At what biaxial strain in the (010) plane does the volume per atom of WMo (Cmmm) reach 15.79 Å³ within 0.03 Å³? Runs with EAM in LAMMPS 22 Jul 2025 settle this. Calculations are available only at -1.5, -0.75, 0, +0.75 and +1.5 %, so the answer must be chosen from these settings.

At 0 %, the starting point, the result is 15.84 Å³. It is known that stretching a crystal usually gives it more volume. The present value is too high, so the search moves to -1.5 % and obtains 15.57 Å³. Between -1.5 % and 0 % the value passes the target, so the search continues at -0.75 %, which gives 15.71 Å³. No available setting meets the target. The results for -0.75 % and 0 %, which are neighbouring settings, bracket 15.79 Å³, but neither lies within the tolerance. The closer is 0 %, with 15.84 Å³, and a straight line between the two results reaches 15.79 Å³ at about -0.29 %.